Question: at which pressure does the lattice parameter a of Co2Si (P6_3/mmc) reach 3.825 Å, within 0.003 Å? Answered by calculations with PET-OMAD-S in UPET 0.3.1. Restriction: the setting is limited to 0, 4, 8 and 16 GPa.

The first run is at 0 GPa and gives 3.844 Å. The value so far is too high. Since pressure usually shortens the lattice parameters, the next setting is 4 GPa, on the side this indicates. It gives 3.826 Å. That meets the target of 3.825 Å within the tolerance, so no further run is needed.